Which of 12 crystals of three elements has a minimum direct gap of 1.5 eV, within 0.1 eV? Calculations in GPAW with r2SCAN answer this, one candidate after another. All structures had already been relaxed with PBEsol. This is a different method from the one used for the values. We know the mean atomic mass of each candidate in advance. The table shows these values.

```
candidate        mean atomic mass (u)
Mg2SeS (R-3m)                    39.9
K3IO (Pm-3m)                     52.0
GeSn3Te4 (R3m)                  117.4
AlInAs2 (R3m)                    72.9
InAlN2 (Pmn2_1)                  42.5
Si6GeSn (P-42m)                  45.0
Cd4Se3S (Pm)                     89.8
Ga3InO6 (R3)                     42.0
ScIn3N4 (Pm-3m)                  55.7
K4CdP2 (R-3m)                    47.2
SiGe2Sn (I-42d)                  73.0
GeSiC2 (R3m)                     31.2
```

For crystals of three elements, earlier results link mean atomic mass and minimum direct gap. When the mean atomic mass is higher, the minimum direct gap is mostly smaller. This guides the search.

The search begins with Ga3InO6, which gives 2.9 eV. Since the result is too high, the next candidate has a higher mean atomic mass. It is SiGe2Sn, whose mean atomic mass is 73.0 u. The calculation gives 0.8 eV. Drawing a straight line through the two latest results gives a mean atomic mass of about 62.7 u. The nearest candidate left is ScIn3N4, with a mean atomic mass of 55.7 u. Its result is 1.3 eV. The last two results define a straight line. That line reaches the target at a mean atomic mass of about 48.8 u. Of the candidates left, K4CdP2 is nearest (47.2 u). It yields 1.3 eV. The value is too low. We therefore choose a crystal with a lower mean atomic mass. That crystal is InAlN2, with 42.5 u. It gives 1.5 eV. This is within the tolerance of the target. This crystal is the one we were looking for.